### Screening films with (0001) faces by ionisation energy

To find which of 9 films with (0001) faces reaches an ionisation energy of 7.09 eV (within 0.10 eV), I ran PBE in VASP on one candidate after another. The table below lists the mean nearest-neighbour distance of every candidate, as known from earlier calculations.

```
candidate       crystal structure                     film  mean nearest-neighbour distance (Å)
Al5In2N7(0001)                  –  15 Å, In at the surface                                 1.93
MgO(0001)                P6_3/mmc                    8.5 Å                                 2.03
Rh2S3(0001)                     –   8 Å, Rh at the surface                                 2.28
Tl6TeO6(0001)                 R-3                   11.2 Å                                 2.17
SnO2(0001)                 P3_221                    8.5 Å                                 1.98
SrMgCdP2(0001)                  –  15 Å, Mg at the surface                                 2.73
TiNiO3(0001)                  R-3                    9.2 Å                                 1.87
Si5S2O8(0001)                   –    9 Å, S at the surface                                 1.67
AlGaO3(0001)                  R-3                    4.5 Å                                 1.82
```

For films with (0001) faces, earlier results show that those with a larger mean nearest-neighbour distance mostly have a lower ionisation energy, so I used that to guide the choice.

For TiNiO3(0001), my first candidate, the ionisation energy is 5.34 eV. The value is too low, so Si5S2O8(0001) is tried next for its smaller mean nearest-neighbour distance of 1.67 Å. It gives 7.13 eV. So this is the crystal I was looking for.